## Searching crystals of space group C222 for a given band gap

Target: a band gap of 4.23 eV, give or take 0.10 eV. Candidates: 10 crystals of space group C222. Method: HSE06 in VASP, one crystal per run. Before these calculations, the structures had been relaxed with PBEsol. The mean atomic mass is known for all candidates. Here it is:

```
candidate  mean atomic mass (u)
ZrSi2O6                    27.0
TiSi2O6                    22.2
Sn2CO6                     38.4
HfSn3O8                    55.2
HfSi3O8                    32.6
TiSn2O6                    42.4
TiC2O6                     18.7
TiGe2O6                    32.1
Zr3TiO8                    37.5
Ga2InAs3                   79.8
```

Among crystals of space group C222, a higher mean atomic mass has mostly gone with a smaller band gap in earlier results, so the search uses that.

The first crystal calculated is ZrSi2O6. Result: 6.73 eV. Above target. Next is HfSn3O8, with a higher mean atomic mass of 55.2 u. Result: 4.19 eV. This crystal meets the condition, and the search ends here.